## Identifying a crystal with a given degree of spin polarisation near the Fermi level among crystals that contain osmium

We search 11 crystals that contain osmium for one with a degree of spin polarisation near the Fermi level of 55 % within 4 %, calculating degree of spin polarisation near the Fermi level with PBEsol in the unnamed plane-wave code for one candidate at a time.

Earlier calculations give the mean nearest-neighbour distance of each candidate:

| candidate | structure | mean nearest-neighbour distance (Å) |
|---|---|---|
| HoOs2Pb2 | I4/mmm | 2.801 |
| Rb2OsBr6 | Fm-3m | 2.739 |
| Ba2AlOsO6 | Fm-3m | 2.120 |
| HoOs2Ge2 | I4/mmm | 2.591 |
| SrMnOsO4 | I4mm | 1.979 |
| K2OsBr6 | Fm-3m | 2.725 |
| MnCoOsSi | F-43m | 2.492 |
| Ca2GaOsO6 | Fm-3m | 2.084 |
| HoOs2Sn2 | I4/mmm | 2.746 |
| Tl2OsBr6 | Fm-3m | 2.707 |
| Na2OsBr6 | Fm-3m | 2.705 |

Earlier results for crystals that contain osmium show that a larger mean nearest-neighbour distance mostly accompanies a higher degree of spin polarisation near the Fermi level. This trend guides the choice of candidates.

Starting with Ca2GaOsO6, the degree of spin polarisation near the Fermi level is 8 %. The value falls short of the target. HoOs2Ge2, whose mean nearest-neighbour distance is larger at 2.591 Å, is calculated next. It gives 52 %. This crystal is therefore identified as the one sought, and no further candidates are examined.